# Screening crystals of space group Cm for a target band gap

Among 8 crystals of space group Cm, we look for one with a band gap within 0.040 eV of 0.686 eV. Calculations with LDA in CP2K are run for one candidate at a time. These calculations use structures that had already been relaxed with PBEsol.

The following table gives the known mean atomic mass for each candidate.

| candidate | mean atomic mass (u) |
|---|---|
| Si3Ge3Sn2 | 67.4 |
| Al4Sb3As | 68.5 |
| Al2In2AsN3 | 50.1 |
| Ge2Sb2Te3Se2 | 103.3 |
| La2Ga3In9 | 108.6 |
| AlGa3In2N6 | 45.8 |
| Y3Al2GaIn2N8 | 45.8 |
| ScGa2In3P6 | 59.6 |

For crystals of space group Cm, earlier results show that mean atomic mass and band gap mostly move in opposite directions: a higher mean atomic mass usually means a smaller band gap. The choice follows from this.

The search starts with Y3Al2GaIn2N8, which gives 1.201 eV.

This is too high, so the next candidate should have a higher mean atomic mass: Al4Sb3As, with 68.5 u. It gives 0.767 eV.

Too high. A higher mean atomic mass should help, so the next candidate is Ge2Sb2Te3Se2, with a mean atomic mass of 103.3 u. It gives 0.000 eV.

The search therefore ends without a match. Taken together, the results so far and the rule that guided the search place the mean atomic mass of the wanted crystal between 68.5 u and 103.3 u, yet none of the untried candidates falls in that range. The nearest value came from Al4Sb3As, at 0.767 eV. This conclusion rests on three runs.